Finding the pressure that gives MgZn2O3 (P-3m1) a target lattice parameter c

Target: a lattice parameter c of 7.3649 Å for MgZn2O3 (P-3m1), within 0.0080 Å. The pressure is varied. Runs use PBE in VASP 6.6.1. Runs are available only at 0, 3, 6, 9 and 12 GPa.

The search starts at 0 GPa. The result is 7.4465 Å.

So far the value is too high. The search moves to 6 GPa because pressure usually shortens the lattice parameters. Result: 7.3612 Å.

This meets the target of 7.3649 Å. No further runs.

Exactly 7.3649 Å would lie at about 5.74 GPa, interpolated between runs.